For SrSe2C2N2 (C2/c), we look for the strain along [001] under uniaxial stress that gives a minimum direct gap of 4.31 eV (within 0.01 eV). Calculations with HSE06@PBE in GPAW will tell us. The crystal structures were relaxed beforehand, with PBEsol. Our choice is limited to -3.6, -2.4, -1.2 and 0 %. Any other setting is outside what we can compute.

We begin with a run at 0 %. It returns 4.42 eV.

We started at the extreme setting. The value was too high. So we can only move in one direction, and −2.4 % comes next. It gives 4.31 eV. That is within the tolerance, so the search ends.